### Searching crystals that contain sulfur for a given density

The aim is to find, among 12 crystals that contain sulfur, a crystal whose density is 5.046 g/cm³, to within 0.100 g/cm³. Candidates are calculated one after the other using r2SCAN+D3(BJ) in VASP. To guide the choice, the mean atomic mass is known for all candidates:

```json
[
  {"candidate": "GeS2 (Ibam)", "mean atomic mass (u)": 45.6},
  {"candidate": "Nb2CS2 (R-3m)", "mean atomic mass (u)": 52.4},
  {"candidate": "Hf2Se3S (Pm)", "mean atomic mass (u)": 104.3},
  {"candidate": "ReMoS4 (C2/m)", "mean atomic mass (u)": 68.4},
  {"candidate": "GeSn3S8 (P2/m)", "mean atomic mass (u)": 57.1},
  {"candidate": "In2SeS (P6_3mc)", "mean atomic mass (u)": 85.2},
  {"candidate": "HfTiS4 (P3m1)", "mean atomic mass (u)": 59.1},
  {"candidate": "In8Se5S3 (Cm)", "mean atomic mass (u)": 88.1},
  {"candidate": "InS (R-3m)", "mean atomic mass (u)": 73.4},
  {"candidate": "Mg3CdSe2S2 (Cmm2)", "mean atomic mass (u)": 50.9},
  {"candidate": "Bi2Sb2Te5S (Cm)", "mean atomic mass (u)": 133.2},
  {"candidate": "Zr2Sn2Se3S5 (Pm)", "mean atomic mass (u)": 68.1}
]
```

Among crystals that contain sulfur, a higher mean atomic mass has mostly gone with a higher density in earlier results. That is a useful guide for picking the next candidate.

The search starts with HfTiS4, which gives 4.679 g/cm³. That is too low, so the next candidate has a higher mean atomic mass: Zr2Sn2Se3S5, with 68.1 u. It gives 4.645 g/cm³. With Zr2Sn2Se3S5, the result went the wrong way. The mean atomic mass alone does not decide the outcome, and the search carries on. To bring the value up, a crystal with a higher mean atomic mass is needed. InS, with a mean atomic mass of 73.4 u, gives 4.605 g/cm³. This does not follow the rule of thumb: InS moves away from the target. Other factors besides the mean atomic mass play a part, so more candidates are tried. To bring the value up, a crystal with a higher mean atomic mass is needed. In8Se5S3, with a mean atomic mass of 88.1 u, gives 5.127 g/cm³. So this is the crystal in question, and the search stops after four runs.